**Choice of isotropic strain for a set pressure of PbSe (rock salt)**

The question is at which isotropic strain the pressure of PbSe (rock salt) reaches 2.3 GPa, within 0.3 GPa. Calculations with PBE in the unnamed plane-wave code answer it. Runs are available only at the following settings: -3, -2.5, -2, -1.5, -1, +0.5, +1, +2 and +3 %.

Starting at -2 % gives a value of 3.2 GPa. It is known that compressing the lattice raises the pressure. The value reached so far is too high. The next run therefore uses +0.5 %. Its result is -0.7 GPa. A straight line through the two latest points reaches the target at roughly -1.42 %. The setting -1.5 % comes closest. The run there gives 2.3 GPa. The result matches the target of 2.3 GPa within the tolerance. The search stops after three runs.

All runs described above appear in the following table. They are given in the order of execution.

| strain (%) | pressure (GPa) |
|---|---|
| -2 | 3.2 |
| 0.5 | -0.7 |
| -1.5 | 2.3 |